What biaxial strain in the (100) plane gives Al2GaIn2P5 (Cm) the band gap we want?

The aim is to find the biaxial strain in the (100) plane that gives Al2GaIn2P5 (Cm) a band gap of 2.605 eV, within 0.010 eV. This is worked out with a series of calculations using GLLB-SC in GPAW. The crystal structures were relaxed beforehand with PBEsol, a different method from the one used for these values. Results can be obtained for 0, +0.75, +1.5 and +2.25 % and nothing in between.

At +0.75 %, the first calculation comes out at 2.668 eV. That lies above the target. To see which way to go, a second run is made at 0 %, and it gives 2.676 eV.

The last step made things worse, so the search turns back to +1.5 % on the other side. There the result is 2.600 eV. This is close enough to the target of 2.605 eV, and the search stops. If we interpolate between the runs, exactly 2.605 eV falls at about +1.445 %.